# Which of the crystals of three elements meets the density requirement

Goal: pick, from 14 crystals of three elements, a crystal with a density of 7.345 g/cm³ within 0.300 g/cm³. The density comes from PBEsol runs in Quantum ESPRESSO 7.5, one candidate at a time. The following table gives the mean atomic mass of every candidate.

```
candidate,structure,mean atomic mass (u)
Hf3NbN4,Pmmm,85.55
SnPbTe2,P4/mmm,145.28
Ti5Si3Ge2,P2/m,46.88
YSc6N7,C2/m,32.62
Ca2RhO4,Cmce,35.29
CoNi4Si10,R-3m,38.30
TiSnO4,F-43m,38.43
MgGeN2,P3m1,31.24
LiInO2,P-6m2,38.44
PdRuGe2,Pmc2_1,88.19
Ag2SiO3,Cmcm,48.64
Ga2InN3,Cm,49.38
Pt6Si2Pb,P-62m,159.32
ZrHfO4,Pmmm,55.62
```

For crystals of three elements, earlier results link a higher mean atomic mass to a higher density in most cases, and the search follows this trend. Starting with Ti5Si3Ge2, we obtain 5.350 g/cm³. To raise the value, we pick a crystal with a higher mean atomic mass, ZrHfO4 at 55.62 u. It gives 7.386 g/cm³. This crystal meets the target of 7.345 g/cm³, so the search ends after two runs.